Searching crystals that contain tin for a given band gap

We have 15 crystals that contain tin, and we want the one whose band gap comes to 1.848 eV, give or take 0.070 eV. Each candidate gets its own PBEsol calculation in GPAW. We took the structures as relaxed with PBE and did not relax them again.

The table below gives the mean atomic mass of each candidate, which we know in advance.

```
candidate	mean atomic mass (u)
Ni3Au3Sn2 (Pm)	125.55
ZrSn3O8 (P-4m2)	47.95
CuAgSn2 (P-3m1)	102.21
Tl2SnAs2S6 (P-3)	79.06
Mo3GeSnC3 (P3m1)	64.40
SnO2 (P6_222)	50.24
Ge6SnTe6Se (Cm)	99.93
Ge2Sn2Te3Se (Cm)	105.56
GeSn3C2 (I-4m2)	75.46
SnBi (Cmce)	163.84
Si3Ge2SnN8 (Pm)	32.88
SnSeS (I2_12_12_1)	76.58
ZrPdSn (half-Heusler)	105.45
Li2SnPb (Heusler)	84.95
GeSn2Te2Se (P2_1/m)	107.37
```

Earlier results give a useful rule for crystals that contain tin: where the mean atomic mass is higher, the band gap is mostly smaller. We let this guide the choice.

Starting with GeSn2Te2Se, the band gap is 0.164 eV.

With the value below the target, Si3Ge2SnN8 is tried next for its lower mean atomic mass of 32.88 u. The result is 2.339 eV.

The linear estimate from the last two results is a mean atomic mass of about 49.70 u. We take SnO2 (50.24 u), the closest one left, and get 1.805 eV.

This is the crystal we were looking for, so the search ends here.